**Finding a target Debye temperature among crystals of space group P2/m**

Calculations in UPET with PET-OMat-S give the Debye temperature of one candidate at a time. The search covers 12 crystals of space group P2/m. The target is 111.32 K, within 20.00 K.

The volume per atom of every candidate is known from earlier calculations. Here they are.

```
candidate    volume per atom (Å³)
MnCoSb4                      20.7
AlCo2Ag3                     14.9
Zr2TiCrN4                    10.7
WMo3                         15.9
Co2NiAuSn4                   18.7
InAgAu2Sn4                   25.8
HfNb2N3                      11.3
SrZrZn4Sb4                   25.5
ZnCo3F8                      12.1
TiNb2N3                      10.6
Ni4Hg3Sn3                    18.3
Sc4Fe3CoRh4                  15.4
```

Among crystals of space group P2/m, a larger volume per atom mostly goes with a lower Debye temperature. Earlier results show this. We use it to pick the next candidate.

1. We start with TiNb2N3. The result is 554.43 K.
2. Too high. We move to a larger volume per atom and pick SrZrZn4Sb4 (25.5 Å³). The result is 168.94 K.
3. The value is above the target. Next is InAgAu2Sn4, with a larger volume per atom of 25.8 Å³. It gives 99.91 K.

This is within the tolerance. It is the crystal we were looking for.